**Search among crystals of three elements for a target band gap**

The search covers 9 crystals of three elements, with a target band gap of 2.14 eV and a tolerance of 0.10 eV. Calculations are made with PBEsol in VASP, one candidate at a time. The mean atomic mass, already known for each candidate, is listed below.

| candidate | structure | mean atomic mass (u) |
|---|---|---|
| AlGa4N5 | Imm2 | 37.6 |
| Ga3InN4 | Pm | 47.5 |
| CdCoO2 | Pmc2_1 | 50.8 |
| Cs2PdCl6 | Fm-3m | 65.0 |
| NiCu2Sn | Pm | 76.1 |
| Y2Hf2O7 | C2/m | 58.8 |
| Al3B2N5 | R3m | 17.3 |
| MnNi2Pd | I-4m2 | 69.7 |
| LiMgN | P4_2/mmc | 15.1 |

Among crystals of three elements, a higher mean atomic mass has mostly been found together with a smaller band gap in earlier calculations, and the search is guided accordingly. The search starts with NiCu2Sn, for which 0.00 eV is obtained. Since the value is too low, Ga3InN4 is calculated next for its lower mean atomic mass of 47.5 u. The result is 0.96 eV. This is too low, so a crystal with a lower mean atomic mass is taken next: AlGa4N5, with 37.6 u. It gives 2.10 eV. AlGa4N5 meets the target of 2.14 eV with 2.10 eV, after three runs.